**Finding a target density of states near the Fermi level among crystals of space group R-3c**

We search 10 crystals of space group R-3c for a density of states near the Fermi level of 0.488 states/eV per atom within 0.030 states/eV per atom, running PBE in VASP for one candidate after another. Earlier calculations give the following values of volume per atom for the candidates.

```
candidate  volume per atom (Å³)
Ag2I3                     32.93
LiWO3                     10.71
Ag2Br3                    27.26
Ag2Cl3                    23.60
KNaBr3                    33.53
ScTiO3                    11.10
Ni3C                       9.91
TlFeO3                    11.35
ZnWO3                     10.97
PrTiO3                    12.21
```

Earlier results for crystals of space group R-3c show that those with a larger volume per atom mostly have a higher density of states near the Fermi level. This guides the choice of the next candidate.

For KNaBr3, the first candidate, the calculated density of states near the Fermi level is 1.255 states/eV per atom. Too high. The next candidate, PrTiO3, has a smaller volume per atom of 12.21 Å³ and gives 1.165 states/eV per atom. Above the target, so the search turns to a smaller volume per atom. LiWO3, at 10.71 Å³, yields 0.281 states/eV per atom. A straight line through the last two results puts the target at a volume per atom of about 11.06 Å³. Of the remaining candidates, ScTiO3 comes nearest (11.10 Å³) and gives 0.439 states/eV per atom. Too low. The next candidate, TlFeO3, has a larger volume per atom of 11.35 Å³ and gives 0.486 states/eV per atom. The search therefore ends here, with this crystal as the one sought.